We searched 12 crystals of four elements for one with a band gap of 2.011 eV, to within 0.200 eV. Candidates were calculated one after the other with PBE in Quantum ESPRESSO. For each candidate, the formation energy is already known from earlier calculations, as listed below.

| candidate | formation energy (eV/atom) |
|---|---|
| Zr3SiGe2O12 (P2) | -2.5969 |
| In7Sb3As3P (Imm2) | -0.1626 |
| K2TaNbO6 (P-31c) | -2.5795 |
| Mg2GaIn3O8 (R-3m) | -1.9106 |
| MnFePd5Pt (Pmmm) | -0.2055 |
| KNa7B4O10 (P1) | -2.0583 |
| NaLaTi2O6 (Amm2) | -3.0419 |
| MgPt3N3F3 (Pm) | -0.4507 |
| W3MoSi6Ge2 (C2/m) | -0.2538 |
| AlCoNiCu (F-43m) | -0.1557 |
| Al4Ga4P7N (Cm) | -0.4726 |
| CdPb4Te4Se (R3m) | -0.4094 |

The choice is guided by earlier results for crystals of four elements: those with a higher formation energy mostly have a smaller band gap.

For the first candidate, MnFePd5Pt, the calculation yields a band gap of 0.000 eV. This is too low, so the next candidate should have a lower formation energy. We chose Mg2GaIn3O8, with a formation energy of -1.9106 eV/atom, which gives 1.898 eV. The search is complete: this is the crystal being looked for.